Our aim was to locate the pressure at which Mn2Ga5 (P4/mbm) has a lattice parameter a of 8.458 Å, allowing a deviation of 0.010 Å, and we did this through a series of PBEsol calculations in GPAW 26.7.0. Our runs are restricted to 0, 3, 6 and 12 GPa, which means any answer must come from among these points.

Our starting point was 3 GPa, where the calculation gave 8.623 Å. The value obtained so far was too high, and since pressure usually shortens the lattice parameters, the search moved to 6 GPa, which gave 8.562 Å. A straight line through the last two runs reaches the target at about 11.1 GPa. The nearest available setting is 12 GPa, and the run there gave 8.457 Å. The result matches the target of 8.458 Å within the tolerance, and with three runs made the search was finished.

The following table gathers the runs covered so far and keeps them in the order in which they were done.

| pressure (GPa) | a (Å) |
|---|---|
| 3 | 8.623 |
| 6 | 8.562 |
| 12 | 8.457 |